### The pressure at which Mg2ZnO3 (Pmmm) reaches a desired band gap

To find where the band gap of Mg2ZnO3 (Pmmm) comes to 2.491 eV, within 0.009 eV, we vary the pressure and calculate each setting with PBEsol in GPAW 26.7.0. Only the settings 0, 1.5, 3, 4.5 and 6 GPa are available for calculation.

Starting at 0 GPa, we get 2.354 eV. The search starts at an extreme setting, and the value there is too low. That leaves only one direction to go. Setting 1.5 GPa comes next and yields 2.401 eV.

A straight line through the last two runs reaches the target at about 4.4 GPa. The nearest available setting is 4.5 GPa, and it gives 2.493 eV. This one is within the tolerance, and the search finishes.

For reference, the table gathers all of these runs in the order they happened.

```
pressure (GPa)	band gap (eV)
0	2.354
1.5	2.401
4.5	2.493
```